Among 11 crystals that contain boron, one with a maximum zone-centre phonon frequency without LO shift of 669.57 cm⁻¹, within 20.00 cm⁻¹, was searched for by calculating candidates one by one with PBE in ABINIT 10.8.3.

Values of the mean nearest-neighbour distance from earlier calculations are available for all candidates and are collected in the table below.

```
candidate    structure  mean nearest-neighbour distance (Å)
AlB2SbP2          P3m1                                2.136
InBN2            P-4m2                                1.793
AlBN2              R3m                                1.651
KBH4             F-43m                                1.497
BAs        zinc blende                                2.082
GaB3P4           P-43m                                2.058
GaBP2              R3m                                2.085
BP         zinc blende                                1.970
AlB2N3            Imm2                                1.621
B2PN              P3m1                                1.699
BN            wurtzite                                1.567
```

Guided by earlier results for crystals that contain boron, candidates were chosen on the basis that a larger mean nearest-neighbour distance mostly goes with a lower maximum zone-centre phonon frequency without LO shift among them. We began with GaB3P4, whose maximum zone-centre phonon frequency without LO shift comes out as 697.73 cm⁻¹. With the value above the target, we turned to BAs, whose mean nearest-neighbour distance is larger at 2.082 Å, giving 677.58 cm⁻¹. This value for BAs, 677.58 cm⁻¹, meets the target, completing the search.